Sought: which of 15 crystals of space group P2_1/c has a minimum direct gap of 2.4 eV, within 0.1 eV. The minimum direct gap is calculated with PBEsol in VASP, one candidate at a time. Earlier calculations give the following values of volume per atom for the candidates.

```
candidate,volume per atom (Å³)
HfTiO4,11.32
LiNbO3,11.94
Na2Zn2S3,21.04
CsInS3,32.70
PbS2O5,14.68
ZrO2,11.65
HfZn2SnO6,11.11
ZrSe2,22.72
La2MgZrO6,13.05
K2TiCl6,25.90
OsSbSe,19.83
La2ScAlO6,11.94
HfO2,11.28
CsSb,45.58
LaCuS2,19.81
```

Among crystals of space group P2_1/c, a larger volume per atom has mostly gone with a smaller minimum direct gap in earlier results. The choice is guided by this.

A first calculation, for OsSbSe, gives 1.3 eV. Since the last value falls short of the target, a candidate with a smaller volume per atom is chosen. HfTiO4 (11.32 Å³) gives 2.2 eV. Too low. Next comes HfZn2SnO6, whose volume per atom is smaller (11.11 Å³). Result: 2.4 eV. The target of 2.4 eV is met by this crystal. The search is complete after three runs.